# GaB5P2N4 (Amm2): solving for the pressure at a wanted volume per atom

Target: volume per atom of GaB5P2N4 (Amm2) equal to 11.817 Å³ within 0.030 Å³, varying pressure. Method PBE+D3(BJ), code VASP. Only 0, 0.5, 1, 1.5 and 2 GPa can be run, and nothing in between.

At 1.5 GPa the result is 11.474 Å³. The value so far is too low. Since pressure lowers the volume per atom, the next setting to try is 1 GPa, which gives 11.632 Å³. A straight-line estimate through the last two runs gives about 0.41 GPa. Running the nearest setting, 0.5 GPa, yields 11.802 Å³. The target was 11.817 Å³, and this result is within the tolerance, which ends the search.